Search over shear strain between [001] and [010] for a target mean nearest-neighbour distance of Ga4Sb2AsP (Cm)

The question addressed is at which shear strain between [001] and [010] the mean nearest-neighbour distance of Ga4Sb2AsP (Cm) reaches 2.452 Å, within 0.001 Å. This is answered by r2SCAN calculations in VASP. For this question, results can be obtained at 0, +2.25, +4.5 and +6.75 % only.

A first run was made at 0 %, giving 2.462 Å. The first run used an extreme setting and gave too high a value. The search can therefore proceed in one direction only, and +2.25 % is selected next. The result is 2.459 Å.

Drawing a straight line through the last two results gives about +7.5 % for the target. At +6.75 %, the nearest setting available, 2.452 Å was found. The tolerance is met, so the search is ended here.